We look for a crystal with an ionisation energy of 7.2 eV, allowing 0.2 eV, among 11 films with (100) faces that contain oxygen. One candidate at a time is calculated with PBEsol in Quantum ESPRESSO. The following table collects the mean nearest-neighbour distance of the candidates from earlier calculations.

| candidate | crystal structure | film | mean nearest-neighbour distance (Å) |
|---|---|---|---|
| MnSeO3(100) | Pnma | 9.0 Å | 1.8095 |
| LaGaO3(100) | Pnma | 11.0 Å | 2.0341 |
| Na3VO4(100) | I-42m | 12.5 Å | 1.9115 |
| TiO2(100) | C2/m | 5.8 Å | 1.8398 |
| TiGeO4(100) | Imm2 | 3.7 Å | 1.7665 |
| HfTiO4(100) | C2/m | 15.2 Å | 1.9406 |
| HfO2(100) | P4_2/nmc | 10.7 Å | 2.0240 |
| YVO4(100) | I4_1/amd | 10.7 Å | 1.7944 |
| ZrSi3O8(100) | Cmmm | 9.1 Å | 1.7717 |
| Ba2Sr2P2O(100) | I4/mmm | 4.8 Å | 2.7486 |
| CsRbO2(100) | Imm2 | 8.4 Å | 2.1211 |

Within films with (100) faces that contain oxygen, the ionisation energy has mostly been lower where the mean nearest-neighbour distance is larger, according to earlier results. This rule, limited to films with (100) faces that contain oxygen, steers the choice of candidates.

1. The search starts with Ba2Sr2P2O(100), which gives 2.3 eV.
2. That is too low, so the next candidate has a smaller mean nearest-neighbour distance: HfO2(100), with 2.0240 Å. It gives 5.7 eV.
3. Because this is too low, we try MnSeO3(100), which has a smaller mean nearest-neighbour distance (1.8095 Å), and obtain 5.2 eV.
4. This is a step in the wrong direction. For MnSeO3(100) the mean nearest-neighbour distance did not predict the result well, which shows that other factors matter too. The search goes on. Since the result lies below the target, we turn to a crystal with a smaller mean nearest-neighbour distance. This is TiGeO4(100), at 1.7665 Å, and it gives 8.1 eV.
5. The value is too high. A larger mean nearest-neighbour distance should help, so YVO4(100) (1.7944 Å) is next. Its result is 7.3 eV.

That is within the tolerance of the target, and this crystal is the one we wanted.